You wanted to know at which biaxial strain in the (001) plane Mg3BN3 (P4/mmm) has a median optical transition energy of 9.01 eV, to within 0.02 eV. I ran mBJ in VASP 6.6.1 at several settings to find out. Before these calculations, I relaxed the structures with HSE06. Keep in mind that the calculations can only be done at -2, -1, 0, +1 and +2 %.

The run at 0 % came first, with 8.92 eV. Since the value was too low and a single run gives no direction, I tried +2 % next and got 8.75 eV. From a linear estimate through the last two runs, the target should be at about -1.1 %. At -1 %, the nearest available setting, the result was 9.02 eV. With that, the target of 9.01 eV is met within the tolerance, and the search is done.